The question here is at which biaxial strain in the (0001) plane the density of SiC (P3m1) reaches 3.257 g/cm³, within 0.009 g/cm³. We'll answer it with PET-OMat-S calculations in UPET 0.3.1. The runs are limited to -1.5, -0.75, 0, +0.75 and +1.5 %, with nothing in between.

We start at 0 % and get 3.174 g/cm³. We know that stretching a crystal usually lowers its density. With the current value too low, the sensible next step is -0.75 %, and that gives 3.218 g/cm³. A linear estimate based on the last two runs says about -1.41 %. The nearest setting we have is -1.5 %, giving 3.262 g/cm³. So we're within the tolerance, and that ends the search.